# Finding the biaxial strain in the (001) plane that gives TiPtSi2 (Pmn2_1) the desired strain normal to the plane

This section follows a search for the biaxial strain in the (001) plane that brings the strain normal to the plane of TiPtSi2 (Pmn2_1) to −0.71 %, with a tolerance of 0.20 %, based on SevenNet-l3i5 runs in SevenNet 0.13.0. Runs are available at -1.5, -0.75, +0.75 and +1.5 % and at no other settings, which means the setting in question can only be one of these.

The search begins at +1.5 %, where the result is −1.58 %.

It is known that a crystal that is stretched in a plane usually gets thinner across it. With the current value too low, this pointed the search toward −0.75 %, and the run there gave 0.77 %.

A straight line through the last two runs reaches the target at about +0.67 %, so the nearest available setting, +0.75 %, is taken next and gives −0.81 %.

The result is within the tolerance of the target, which concludes the search.